I ask which of 13 crystals that contain beryllium has a band gap of 2.2 eV, within 0.4 eV, and calculate the band gap for one candidate at a time with G0W0@PBE in VASP 6.6.1. Before these calculations I relaxed the crystal structures with a different method, PBE.

The mean atomic mass of each candidate is already known and is listed below.

```
candidate          mean atomic mass (u)
KBe2BO3F2 (R32)                      17
BeSe (wurtzite)                      44
Sc2BeP2S (P-6m2)                     32
BeSO4 (I-4)                          18
Y3BePS4 (P-43m)                      48
BeO (wurtzite)                       13
RbBe2BO3F2 (R32)                     22
BeSe (P4_2/mnm)                      44
Be4Se3S (P-43m)                      38
BeO (P4_2/mnm)                       13
BeCd2SeS2 (P3m1)                     63
Sc2BeP2Te (P-6m2)                    48
LiBeAs (P6_3/mmc)                    30
```

Earlier results for crystals that contain beryllium show that those with a higher mean atomic mass mostly have a smaller band gap, and I use this to guide the choice. A first calculation, for BeSO4, gives a band gap of 10.2 eV. That is too high, so I turn to a crystal with a higher mean atomic mass: Y3BePS4, whose mean atomic mass is 48 u. It gives 2.7 eV. To bring the value down I take BeCd2SeS2, whose mean atomic mass of 63 u is higher. It yields 2.4 eV. With this result the crystal matches the target, and I stop.